Transverse speed of sound of crystals of space group C2/m: search for a target value

Which of 11 crystals of space group C2/m has a transverse speed of sound of 2.522 km/s within 0.100 km/s? Candidates are calculated one after the other with SevenNet-0+D3(BJ) in SevenNet.

The following table lists the candidates with their mean atomic masses, which are known beforehand.

| candidate | mean atomic mass (u) |
|---|---|
| ScInCu2O4 | 43.86 |
| MgSiO3 | 20.08 |
| HfNbO4 | 55.90 |
| ScAlCu2O4 | 32.88 |
| Ba2LaNbO6 | 60.25 |
| Zr2HfSiO8 | 43.08 |
| Zn2GeSnO6 | 41.81 |
| Na2Nb4O11 | 34.92 |
| Si6GeSnO16 | 25.66 |
| Sr2ScTaO6 | 49.71 |
| ScGaCu2O4 | 38.22 |

Earlier results show that transverse speeds of sound of crystals of space group C2/m mostly fall as their mean atomic masses rise. The choice of candidates follows this.

The search starts with Zn2GeSnO6, which gives 3.232 km/s. Too high. Moving to a higher mean atomic mass, the next run is Sr2ScTaO6 (mean atomic mass 49.71 u), with a result of 2.739 km/s. A straight line through the last two results puts the target at a mean atomic mass of about 53.19 u. Of the remaining candidates, HfNbO4 comes nearest (55.90 u), and it gives 2.459 km/s. The crystal therefore matches the target, and no further candidates are needed.